## Following the band gap of GaSe (P6_3/mmc) as the pressure changes, up to the target value

We want the pressure at which GaSe (P6_3/mmc) has a band gap of 0.822 eV, give or take 0.006 eV. To find it we run LDA calculations with GPAW. What we have to work with is a fixed set of settings, namely 0, 0.5, 1 and 1.5 GPa.

Our opening run at 0.5 GPa yields 0.789 eV.

The value falls short, and with only one point we don't know which way to go. A second run at 1.5 GPa gives 0.693 eV.

A straight line through the last two runs reaches the target at about 0.16 GPa. The nearest setting we can use is 0 GPa, and it gives 0.819 eV.

That is within the tolerance of the target, so the search stops here.

Putting it all in one place, the table shows the runs from above in the same order as they were carried out.

| pressure (GPa) | band gap (eV) |
|---|---|
| 0.5 | 0.789 |
| 1.5 | 0.693 |
| 0 | 0.819 |